We search for the pressure that sets the density of SrMnSn (P4/nmm) to 5.259 g/cm³ within 0.010 g/cm³. Each run uses r2SCAN in VASP. Calculations are available only at 0, 0.5, 1, 1.5 and 2 GPa.

The initial setting is 0 GPa. It yields 5.145 g/cm³. The current result is too low. It is known that pressure raises the density. This points to 0.5 GPa, which yields 5.210 g/cm³. A linear estimate from the last two runs points to about 0.88 GPa. We run the closest available setting, 1 GPa. This yields 5.266 g/cm³. With this result inside the tolerance, the search stops.